For SnO2 (C2/m), the volume per atom is to reach 14.80 Å³, within 0.03 Å³. The share of Sn replaced by Zr needed for this is found with optPBE-vdW calculations in VASP 6.6.1. Runs are available only at 0, 25, 50, 75 and 100 %.

The search starts at 100 %. This gives 15.18 Å³. Too high a result at the end of the range leaves only one direction open. The first run gave such a result. The next run therefore uses 50 %. It yields 14.98 Å³.

A straight line through the last two points crosses the target at about 5 %. The run at 0 %, the nearest setting, gives 14.63 Å³. By a linear estimate from the last two runs, the target lies at about 24 %. The next run is at 25 %, the closest setting. It gives 14.81 Å³. This meets the target of 14.80 Å³ within the tolerance. The search is complete.